In this example, the question is at which biaxial strain in the (0001) plane the mean nearest-neighbour distance of AlIn2Sb2As (P3m1) reaches 2.7301 Å, within 0.0020 Å. To answer it, we run calculations with PBE in the unnamed plane-wave code. Before you choose, check which settings are available. The calculations exist only for -1.6, -0.8, 0, +0.8 and +1.6 %.

At 0 %, the first run comes out at 2.7190 Å.

So far the value is too low. Since stretching a crystal usually moves its atoms apart, the next setting should lie on the side this points to, so we try +1.6 %. It gives 2.7355 Å.

A straight line through the last two runs reaches the target at about +1.08 %. The nearest available setting is +0.8 %, which gives 2.7289 Å.

Here the result matches the target of 2.7301 Å within the tolerance, and the search ends.